Searching sheets that contain selenium for a given minimum direct gap

Which of 8 sheets that contain selenium has a minimum direct gap of 1.57 eV, within 0.04 eV? To answer this, the candidates are calculated one at a time with LDA in VASP.

Below, the mean nearest-neighbour distance of each candidate is given. All values stem from earlier calculations.

```
candidate                     form  mean nearest-neighbour distance (Å)
InSe                      3 layers                               2.6218
Bi2Se3                    2 layers                               2.8791
WMo3Se4S4             single layer                               2.4241
Al3TeSeS              single layer                               2.4056
BiSbTeSe2             single layer                               2.8507
GaSe                      4 layers                               2.4235
ZrSeS      turned 180°, Se over Zr                               2.5753
InGeBiSe4             single layer                               2.7183
```

The choice is guided by earlier results. For sheets that contain selenium, those with a larger mean nearest-neighbour distance mostly show a smaller minimum direct gap. The first calculation is for Al3TeSeS. Its minimum direct gap is 1.75 eV. This is too high. So the next candidate should have a larger mean nearest-neighbour distance. It is WMo3Se4S4, with a mean nearest-neighbour distance of 2.4241 Å. It gives 1.69 eV. This lies above the target. A crystal with a larger mean nearest-neighbour distance is tried next: ZrSeS, at 2.5753 Å. The result is 1.10 eV. No crystal met the target. The search rule and the computed values together suggest a mean nearest-neighbour distance of 2.4241 Å to 2.5753 Å. Every untried candidate lies outside this range. In total, three runs were made. The closest result was 1.69 eV, obtained for WMo3Se4S4.